The density of Fe2Co3Pt (Cmmm) as a function of biaxial strain in the (100) plane

This brief looks for the biaxial strain in the (100) plane at which Fe2Co3Pt (Cmmm) has a density of 11.74 g/cm³, to within 0.02 g/cm³. The calculations use PBEsol and are run with VASP. For reference, the available settings are -1.6, -0.8, 0, +0.8 and +1.6 %, and no others.

A first run is made at 0 %. The result is 11.48 g/cm³.

The current value is too low. From physics, stretching a crystal usually lowers its density, so the search steps to -1.6 %. This gives 11.73 g/cm³. This falls within the tolerance, so the search is complete.